Among 8 crystals of space group Pmm2 that contain boron, which reaches a density of states near the Fermi level of 0.45 states/eV per atom to within 0.01 states/eV per atom? Calculations with VASP 6.6.1 at the PBE level, one crystal at a time, decide it. The known mean atomic mass of each candidate:

<table>
<tr><th>candidate</th><th>mean atomic mass (u)</th></tr>
<tr><td>InBBiP</td><td>91.4</td></tr>
<tr><td>InB3Sb4</td><td>79.3</td></tr>
<tr><td>AlBSbN</td><td>43.4</td></tr>
<tr><td>VWB2</td><td>64.1</td></tr>
<tr><td>InBSbAs</td><td>80.6</td></tr>
<tr><td>GaBSbP</td><td>58.3</td></tr>
<tr><td>Y2AlBN4</td><td>34.0</td></tr>
<tr><td>MnIrB4</td><td>48.4</td></tr>
</table>

Among crystals of space group Pmm2 that contain boron, a higher mean atomic mass has mostly gone with a higher density of states near the Fermi level in earlier results. The choice follows this.

For VWB2, the first candidate, the result is 0.58 states/eV per atom. Too high. Next is MnIrB4, with the lower mean atomic mass of 48.4 u, giving 0.32 states/eV per atom. By a straight line through the last two results, the target lies at a mean atomic mass of about 56.2 u. The closest remaining crystal, GaBSbP (58.3 u), gives 0.38 states/eV per atom. The search ends without a match. The results so far and the search rule put the wanted mean atomic mass between 58.3 u and 64.1 u, and no untried candidate falls in that range. The closest result was that of GaBSbP, at 0.38 states/eV per atom.